Tuning the volume per atom of RbPb2I5 (I4/mcm) by biaxial strain in the (110) plane

At which biaxial strain in the (110) plane does the volume per atom of RbPb2I5 (I4/mcm) reach 40.362 Å³, within 0.070 Å³? Calculations with PBE+D3(BJ) in CP2K 2026.2 answer this. The runs are limited to 0, +0.75, +1.5 and +2.25 %.

We start at 0 %. The result is 38.921 Å³.

The current value is too low. The next setting follows from physics, because stretching a crystal usually gives it more volume. We choose +0.75 %. It yields 39.374 Å³.

By a linear estimate, the target lies at about +2.39 %. The next run is at +2.25 %, the nearest available setting. It yields 40.363 Å³.

With 40.363 Å³ at +2.25 %, the target is met after three runs.